### Searching films that contain manganese for a chosen net spin moment per atom

The task is to find which of 11 films that contain manganese comes to a net spin moment per atom of 1.220 μB, allowing 0.050 μB. The candidates are calculated with LDA in SIESTA, one at a time. A separate method, PBEsol, was used to relax the crystal structures before these calculations were made.

From previous calculations, the density of states near the Fermi level is known for all of the candidates. These values are collected in the table.

| candidate | crystal structure | film | DOS within 0.2 eV of the Fermi level (states/eV per atom) |
|---|---|---|---|
| Mn2Ga5(100) | P4/mbm | 8.7 Å | 0.501 |
| MnAlGe(001) | P4/nmm | 17.5 Å | 0.688 |
| MnFe3NiPt(110) | P4mm | 3.6 Å | 1.216 |
| CaMnZn2(100) | P4/nmm | 4.0 Å | 0.707 |
| CaMn2Sb2(11-20) | P-3m1 | 6.3 Å | 0.722 |
| MnFeNiPd(110) | Pmm2 | 4.3 Å | 0.943 |
| NbMnP(010) | Pnma | 5.4 Å | 1.052 |
| MnPdTe2(10-10) | P-3m1 | 7.1 Å | 0.595 |
| MnNi3(111) | Cu3Au type | 8.1 Å | 1.426 |
| MnAlNi2(110) | Heusler | 4.0 Å | 0.717 |
| MnCoNiPt(110) | Pmm2 | 8.5 Å | 1.288 |

Earlier results for films that contain manganese show that those with a higher density of states near the Fermi level mostly also have a larger net spin moment per atom. This was used to guide the choice of candidates.

Starting with MnAlGe(001), the net spin moment per atom comes out as 0.631 μB.

This is too low, so the next candidate has a higher density of states near the Fermi level: MnFeNiPd(110), with 0.943 states/eV per atom. It gives 2.005 μB.

A straight line through the two latest results points to a density of states near the Fermi level near 0.797 states/eV per atom. The remaining candidate closest to this is CaMn2Sb2(11-20) (0.722 states/eV per atom). The calculation yields 1.195 μB.

This matches the target of 1.220 μB within the tolerance, so the search among the crystals ends here.